Our target is a density of 1.538 g/cm³ for CaMg3H8 (Immm), within 0.009 g/cm³. We vary the pressure and calculate each setting with PBEsol in VASP. At present the workflow accepts just the settings 0, 1.5, 3, 4.5 and 6 GPa.

We begin with a run at 4.5 GPa, which gives 1.626 g/cm³.

The current value is too high, and pressure raises the density. The next run therefore uses 1.5 GPa and returns 1.540 g/cm³.

This falls within the tolerance, which completes the search in two runs.